# Identifying a crystal with a prescribed band gap among crystals of three elements

The goal was to identify which of 11 crystals of three elements has a band gap of 4.3 eV to within 0.2 eV. For this purpose, the band gap was calculated with r2SCAN in VASP, one candidate after another. Each candidate's mean atomic mass was known beforehand and is given in the table below.

| candidate | mean atomic mass (u) |
|---|---|
| ZnCd5O6 (P31m) | 60.29 |
| Cd8TeSe7 (C2/m) | 98.73 |
| Si6GeC5 (Pmm2) | 25.10 |
| Mn3PtC (P-4m2) | 74.38 |
| HgCdTe2 (Pmc2_1) | 142.05 |
| BeSnP2 (I-42d) | 47.42 |
| InCuAu2 (Pmmm) | 143.08 |
| ZrTi3O8 (P-42m) | 30.23 |
| SiGeO4 (P2/c) | 27.45 |
| ScAl3N4 (Pm) | 22.74 |
| TlAuPd2 (Heusler) | 153.55 |

The choice of candidates was guided by earlier results for crystals of three elements, in which a higher mean atomic mass mostly goes together with a smaller band gap.

1. The initial calculation, for ZnCd5O6, gives 0.2 eV.
2. This is below the target, so we turned to a crystal with a lower mean atomic mass, namely Si6GeC5 (25.10 u), which gives 0.0 eV.
3. Contrary to the rule of thumb, the result for Si6GeC5 moved away from the target, indicating that the mean atomic mass is not the sole factor, and the search continued with the remaining candidates. As the value lies below the target, the search continued with ScAl3N4, which has a lower mean atomic mass of 22.74 u and gives 4.1 eV.

The crystal thus meets the target of 4.3 eV within the tolerance and is the one the search was aimed at.